This section shows how the pressure needed for a Fermi velocity of 5.131 ×10⁵ m/s in ThAu2 (P6/mmm) can be found by calculation. We accept a deviation of 0.010 ×10⁵ m/s and use r2SCAN+SOC in the unnamed code. The calculations can be carried out only at the following settings: 0, 1.5, 3, 4.5 and 6 GPa.

A first calculation is made at 0 GPa. The result is 4.922 ×10⁵ m/s. With the first run at an end of the range and its result too low, the remaining candidates lie on one side. 3 GPa is run next and gives 5.082 ×10⁵ m/s.

A linear estimate from the last two runs places the target near 3.9 GPa. The closest setting we can use is 4.5 GPa, and there the result is 5.136 ×10⁵ m/s. Since this value is close enough to the target of 5.131 ×10⁵ m/s, the search is complete. It took three runs.